Calculations with PBEsol in Quantum ESPRESSO seek the strain along [001] under uniaxial stress at which the transverse strain of BaSnO3 (Imma) equals 0.34 %, within 0.04 %. Calculations are available only at -1.6, -0.8, +0.8 and +1.6 %.

At −0.8 %, the first result is 0.16 %. So far the value was too low. The search moved to −1.6 % because a crystal that is stretched in one direction usually shrinks across it. This run gave 0.35 %.

This is within the tolerance, and the search ended. An interpolation between the runs places exactly 0.34 % at about −1.558 %.